The question is which of 9 films with (100) faces has an ionisation energy of 5.25 eV, within 0.09 eV. The ionisation energy is calculated for one candidate at a time with PBE in VASP. Values of the band gap are available for every candidate from prior calculations. They are given in the table.

```
candidate        crystal structure    film  band gap (eV)
Zn5TeSe2S2(100)              I-4m2   4.0 Å           1.78
LuTiClO3(100)                 C2/m   4.8 Å           2.52
ZnHg2Te3(100)                 Imm2   9.1 Å           0.84
Si3C(100)                     Fmm2  10.2 Å           0.54
LaVO4(100)                I4_1/amd   7.5 Å           3.12
AlGa2P2N(100)                 Imm2   3.6 Å           1.09
AlNO4(100)                     I-4   6.9 Å           2.30
Sn4PbTe4Se(100)               I4mm   9.0 Å           0.56
LaCuSO(100)                 P4/nmm   8.0 Å           1.67
```

In earlier results for films with (100) faces, the band gap and the ionisation energy mostly rise together, a larger band gap corresponding to a higher ionisation energy. This trend directs the search. The first candidate is AlNO4(100), whose ionisation energy comes out as 6.92 eV. This is too high, so a crystal with a smaller band gap is taken next: ZnHg2Te3(100), with a band gap of 0.84 eV. It gives 5.06 eV. By a linear estimate, the target corresponds to a band gap of about 0.99 eV. The candidate nearest to this, AlGa2P2N(100) at 1.09 eV, yields 5.24 eV. Since this crystal matches the target of 5.25 eV, the search concludes with it.